## Density of PbS (rock salt) tuned by biaxial strain in the (001) plane

Goal: a density of 6.90 g/cm³ (within 0.02 g/cm³) for PbS (rock salt), to be reached by adjusting the biaxial strain in the (001) plane. All runs used PBE in Quantum ESPRESSO. Settings available for the runs: 0, +1.2, +2.4 and +3.6 %. Nothing in between could be run.

The series began at 0 %, with a result of 7.34 g/cm³. Since the value was too high and stretching a crystal usually lowers its density, the setting was moved to +2.4 %. That run gave 7.05 g/cm³. The last two results, joined by a straight line, put the target near +3.6 %. The next run was at +3.6 %, the closest available, and gave 6.91 g/cm³. This result was close enough to the target of 6.90 g/cm³, within the tolerance, and the search was finished.